# Crystals that contain zirconium: screening for a target Young's modulus

Our aim is a crystal with a Young's modulus of 63.12 GPa, within 10.00 GPa, among 14 crystals that contain zirconium. We calculate candidates one after the other with r2SCAN+rVV10 in VASP.

The candidates and their volumes per atom, known from earlier calculations, appear in the table.

| candidate | structure | volume per atom (Å³) |
|---|---|---|
| ZrN | rock salt | 12.015 |
| ZrCu | CsCl type | 17.069 |
| ZrSnO4 | P2_1/c | 11.377 |
| ZrGeN2 | R-3m | 12.888 |
| Zr2Pd | I4/mmm | 19.843 |
| ZrGeO4 | I-4m2 | 12.410 |
| ZrCd3 | Cu3Au type | 20.844 |
| ZrSe2 | CdI2 type | 25.677 |
| ZrNi3 | Cu3Au type | 12.745 |
| ZrHfSeS3 | P3m1 | 23.232 |
| ZrO2 | fluorite | 10.937 |
| BaZrO3 | cubic perovskite | 14.857 |
| ZrHfO4 | I-4m2 | 14.027 |
| Ba2ZrPbO6 | I4/m | 15.120 |

Among crystals that contain zirconium, a larger volume per atom mostly goes with a lower Young's modulus, according to earlier results. The search uses this to pick candidates. First we calculate Zr2Pd and obtain 139.78 GPa. To bring the value down, we take ZrHfSeS3, a crystal with a larger volume per atom of 23.232 Å³. The result is 63.43 GPa. This crystal meets the criterion, and the search closes.